Finding the strain along [001] under uniaxial stress at which ZnSiO3 (Ibam) has a desired band gap

To establish the strain along [001] under uniaxial stress at which the band gap of ZnSiO3 (Ibam) equaled 3.42 eV to within 0.01 eV, a series of PBE calculations was run in GPAW with local orbitals. Only the settings -1.2, 0, +1.2 and +2.4 % were available for the calculations.

The search began at 0 %, which gave 3.39 eV. With the value below the target and only one run available, the direction was unknown. A second run at +2.4 % gave 3.30 eV. Drawing a straight line through the last two points gave an estimate of about −0.8 %. The nearest available setting was −1.2 %, which gave 3.42 eV. The target of 3.42 eV was thus met within the tolerance, and no further runs were made.